Biaxial strain in the (10-10) plane as a control parameter for the mean nearest-neighbour distance of Si3N4 (P6_3/m)

The aim here is to find the biaxial strain in the (10-10) plane at which the mean nearest-neighbour distance of Si3N4 (P6_3/m) equals 1.7226 Å to within 0.0008 Å. The calculations use non-SCC DFTB as implemented in DFTB+. Calculations are available only at -2.4, -1.6, -0.8 and 0 %.

The initial run is made at 0 % and gives 1.7338 Å. It is known that stretching a crystal usually moves its atoms apart. Given a result that is too high, the search continued with −0.8 %, which gave 1.7281 Å. A straight line through the previous two results crosses the target at about −1.57 %. Taking the nearest available setting, −1.6 %, yields 1.7229 Å. The result is close enough to 1.7226 Å to lie within the tolerance, so the search stops here.